Runs with PBEsol in Quantum ESPRESSO are used to find the strain along [001] under uniaxial stress at which MgScNO (P4/mmm) reaches a volume per atom of 10.45 Å³. A deviation of up to 0.01 Å³ is accepted. The runs are limited to -2.4, -1.2, 0, +1.2 and +2.4 %.

At -1.2 %, the first run yields 10.38 Å³.
So far the result is too low. Since stretching a crystal usually gives it more volume, the next run uses +1.2 %. The result is 10.52 Å³.
By a linear estimate, the target lies at about 0.0 %. The next run is at 0 %, the nearest available setting. It yields 10.45 Å³.
This result meets the target. The search stops after three runs.